### Point defects in crystals that contain tellurium: selection by change in volume per atom

Candidates: 14 point defects in crystals that contain tellurium. Target change in volume per atom -3.265 % ± 0.090 %. One calculation per candidate, PBE, VASP 6.6.1.

Candidates with their distance to the site's neighbours, as calculated before:

```
candidate    crystal structure                      defect  mean distance to neighbours (Å)
Cd5Te4S                    R3m  Al-doped, cell of 30 atoms                            2.680
HgCdTe2                    R3m  In-doped, cell of 28 atoms                            2.889
Sc2GeTe4                 I-4m2  In-doped, cell of 35 atoms                            3.067
Zn6TeS5                   P3m1  Sb-doped, cell of 36 atoms                            2.797
Ni5Te8                   P-3m1  Co-doped, cell of 26 atoms                            2.622
CdHg3Te2Se2               Cmm2  Bi-doped, cell of 32 atoms                            2.862
Ta2Ag2Te3S3               Amm2  Zn-doped, cell of 30 atoms                            2.467
GaIn2Te3                 P-3m1                    12.5% Sn                            3.141
ZnTe               zinc blende                    12.5% As                            2.450
Al2CdTe4                   I-4  Zn-doped, cell of 35 atoms                            2.679
ZrTe                 NiAs type  Br-doped, cell of 36 atoms                            2.917
ZnHg2Te3                  Imm2  Al-doped, cell of 30 atoms                            2.685
Mg2Zn2HgTe5                R3m  Li-doped, cell of 30 atoms                            2.711
GaTe                 NiAs type  Cd-doped, cell of 36 atoms                            3.032
```

The choice of candidates relies on earlier results for point defects in crystals that contain tellurium, in which a larger distance to the site's neighbours has mostly come with a larger change in volume per atom.

GaIn2Te3 with 12.5% Sn first. Result 0.670 %. Above target, so smaller distance to the site's neighbours next: Zn-doped Ta2Ag2Te3S3, distance to the site's neighbours 2.467 Å, gives -0.530 %. Too high, so the search moves to a smaller distance to the site's neighbours. ZnTe with 12.5% As, with 2.450 Å, gives -3.297 %. This crystal fits. No further candidates checked.